We now use PySCF 2.15.1 and PBEsol to find out at what biaxial strain in the (0001) plane the minimum direct gap of Al2BP3 (P3m1) comes to 1.263 eV, allowing a tolerance of 0.009 eV. Each calculation has to use one of the settings listed here: -2.4, -1.6, -0.8 and 0 %.

At 0 %, the first run comes out at 1.210 eV. Because the first run was already at an extreme setting and came out too low, only settings in the other direction remain. We therefore move to -0.8 %, which gives 1.269 eV. At -0.8 % the result is 1.269 eV, which meets the target of 1.263 eV. It took two runs.